To find the share of In replaced by Al that gives MgIn2S4 (spinel) a volume per atom of 18.7 Å³ (within 0.2 Å³), we ran a series of PET-OMAD-S calculations in UPET. For this question, the choice is limited to 0, 25, 50, 75 and 100 %, since those are the only settings at which runs are possible.

A first calculation at 50 % returns 20.4 Å³. Since the value is too high and one run says nothing about direction, we add a run at 25 %, which yields 21.3 Å³. From a linear estimate through the last two points, the target should be reached at roughly 97 %. Running at the nearest setting, 100 %, gives 18.7 Å³. That meets the target within the tolerance, which ends the search after three runs.